For CdTe (zinc blende), the share of Cd replaced by Mg is sought that brings the heat capacity at 300 K to 24.41 J/(K·mol of atoms), within 0.05 J/(K·mol of atoms), using PBEsol calculations in VASP. Only the settings 0, 25, 50, 75 and 100 % can be computed.

The first run, at 50 %, gives 23.95 J/(K·mol of atoms). The value lies below the target. With one point the direction is unknown, so a second run follows at 25 %, giving 24.18 J/(K·mol of atoms). Right direction, not far enough. The run at 0 % gives 24.42 J/(K·mol of atoms). The value falls within the tolerance, and no further runs are needed.